### Search over biaxial strain in the (0001) plane for a set density of LaIn2BiO6 (P-3m1)

The question is which biaxial strain in the (0001) plane brings the density of LaIn2BiO6 (P-3m1) to 7.35 g/cm³, within 0.01 g/cm³. Calculations with PBEsol in GPAW 26.7.0 answer it. The set of possible settings is limited to -2.4, -1.6, -0.8 and 0 %.

Run one is at 0 %. It gives 7.31 g/cm³.
So far the result is too low. Since stretching a crystal usually lowers its density, the next setting is −1.6 %. It gave 7.40 g/cm³.
Fitting a straight line to the last two points puts the target at about −0.71 %. The run at −0.8 %, the nearest option, gives 7.35 g/cm³.
The result lies within the tolerance. No further runs are needed.